Calculations with r2SCAN in GPAW are used to identify which of 12 crystals of space group I-4 reaches a band gap of 2.7 eV, within 0.2 eV, by taking the candidates one at a time. The mean atomic mass is already known for every candidate, and the table below lists it.

\begin{tabular}{lr}
\hline
candidate & mean atomic mass (u) \\
\hline
Li2ZnSnS4 & 40.78 \\
MgHgPb2As4 & 117.37 \\
Sr2WTeO8 & 51.22 \\
ZnGa2Te4 & 102.18 \\
ZnAu2SnS4 & 88.28 \\
LiGa2AgTe4 & 95.58 \\
HfSiGeSnO8 & 43.83 \\
ZnAl2Te4 & 89.96 \\
ZnIn2Te4 & 115.06 \\
BAsO4 & 24.95 \\
GaInHgSe4 & 100.15 \\
AlGaAg2Se4 & 78.54 \\
\hline
\end{tabular}

Since earlier results for crystals of space group I-4 show that a higher mean atomic mass mostly goes with a smaller band gap, the mean atomic mass of each candidate serves as a guide in choosing which one to try.

1. Our first calculation is for ZnAl2Te4, and it returns a band gap of 2.1 eV.
2. Since the value lies below the target, we turn to a crystal with a lower mean atomic mass, namely ZnAu2SnS4 with 88.28 u, and obtain 0.0 eV.
3. ZnAu2SnS4 brings the value further from the target, contrary to the guide. The mean atomic mass is therefore not all that counts, and the search continues. Being below the target, the result points toward a lower mean atomic mass, so we calculate Li2ZnSnS4 (40.78 u) and find 2.7 eV.

Because this result meets the target of 2.7 eV within the tolerance, this crystal is the one the search was after.